Finding the biaxial strain in the (0001) plane that sets the density of Si3Ge3N8 (P-6)

Target: a density of 4.373 g/cm³ ± 0.008 g/cm³ for Si3Ge3N8 (P-6). Setting varied: biaxial strain in the (0001) plane. Method: PBEsol in GPAW. Runs are available only at -2.25, -1.5, -0.75 and 0 %.

At 0 %, the starting point, the result is 4.272 g/cm³. The result so far is too low. Since stretching a crystal usually lowers its density, the next run uses -1.5 %, which gives 4.372 g/cm³. The search is complete after two runs, since this value is within the tolerance.